The question here is at which biaxial strain in the (100) plane the volume per atom of YTaO4 (P2/c) reaches 12.430 Å³, within 0.020 Å³. I answered it with PET-MAD-S 1.6 calculations in UPET 0.3.1. I could run the calculations only at the following settings: 0, +1, +2 and +3 %.

At +2 %, the first calculation yielded 12.576 Å³. It is known that stretching a crystal usually gives it more volume. Because the current value was too high, this pointed to 0 % as the next setting, and the run there gave 12.258 Å³.

From a straight line through the previous two runs, I estimated about +1.1 %. The nearest setting available was +1 %, where the value came out as 12.416 Å³. The result meets the target of 12.430 Å³ within the tolerance, which ended the search after three runs.